The task is to find, among 8 crystals that contain carbon, a crystal whose minimum direct gap is 4.2 eV within 0.1 eV. I run PW91 in Quantum ESPRESSO 7.5 for one candidate after another. All calculations start from structures relaxed with another method, PBEsol.

The mean atomic mass of each candidate is already known and listed below.

```json
[
  {"candidate": "SiC", "structure": "R3m", "mean atomic mass (u)": 20.0},
  {"candidate": "Si2CN4", "structure": "Aea2", "mean atomic mass (u)": 17.7},
  {"candidate": "CsCSN", "structure": "Pnma", "mean atomic mass (u)": 47.7},
  {"candidate": "RbC2N3", "structure": "Pbcm", "mean atomic mass (u)": 25.3},
  {"candidate": "SnC", "structure": "P6_3mc", "mean atomic mass (u)": 65.4},
  {"candidate": "SiC", "structure": "P6_3mc", "mean atomic mass (u)": 20.0},
  {"candidate": "TiSiC2", "structure": "P3m1", "mean atomic mass (u)": 25.0},
  {"candidate": "HfSiC2", "structure": "P3m1", "mean atomic mass (u)": 57.6}
]
```

Among crystals that contain carbon, earlier results show that a higher mean atomic mass mostly comes with a smaller minimum direct gap. So I use the mean atomic mass to decide which candidate to try.

1. For RbC2N3, the first candidate, I get a minimum direct gap of 4.7 eV.
2. I need a lower value, so I go to a crystal with a higher mean atomic mass. For CsCSN, with 47.7 u, I get 4.3 eV.

That fits 4.2 eV within the tolerance, and the search ends after two runs.